Using PBEsol in VASP 6.6.1, we search for the biaxial strain in the (001) plane at which the volume per atom of Ga2SbAs (P-4m2) lies within 0.050 Å³ of 25.691 Å³. In this exercise the calculations can be carried out only at the settings 0, +1, +2 and +3 %, so the answer must be chosen from among these values.

At 0 %, the starting point, the result is 25.565 Å³. So far the value is too low. Since stretching a crystal usually gives it more volume, the next setting should lie on the side that corrects this, and we therefore try +2 %, which gives 26.096 Å³.

The results at 0 % and +2 % bracket the target, so we choose +1 % between them. This gives 25.835 Å³. The settings 0 % and +1 % are neighbours among those available, and the target of 25.691 Å³ lies between their results, yet neither result falls within the tolerance. The closer of the two is 0 %, with 25.565 Å³. A straight line drawn between the two results would reach the target at about +0.5 %.